The target was an elastic constant C33 of 265.83 GPa, within 9.00 GPa, among 11 crystals that contain oxygen. Calculations used SevenNet-l3i5 in SevenNet 0.13.0, one candidate at a time.

Earlier calculations had already given the formation energy for every candidate. These values are shown in the table.

```
candidate            formation energy (eV/atom)
HgGeSnO (R3m)                             -0.19
Ag8O3F (P-3m1)                            -0.18
BaSr2O3 (P-3m1)                           -2.63
Al3GaO6 (R-3)                             -2.65
Ba2RuPbO6 (P4/mmm)                        -1.67
Ba3HfSn2O9 (P-3m1)                        -2.60
HfGeO4 (R-3m)                             -2.20
RbAlSiO4 (P6_3)                           -2.79
In2TeO2 (I4/mmm)                          -0.97
Sc3TiO6 (P-62m)                           -3.23
Nb3SnPb2O9 (P4/mmm)                       -1.89
```

Among crystals that contain oxygen, a higher formation energy had mostly gone with a lower elastic constant C33 in earlier results. The search used this as a guide, within crystals that contain oxygen only.

The search began with Al3GaO6, which gave 309.75 GPa. Since the value exceeded the target, HfGeO4 was chosen for its higher formation energy of -2.20 eV/atom. Its result was 230.40 GPa. The last two results, joined by a straight line, pointed to a formation energy of about -2.40 eV/atom. Among the remaining crystals, Ba3HfSn2O9 was closest at -2.60 eV/atom, giving 268.88 GPa. The match was found here, after three runs.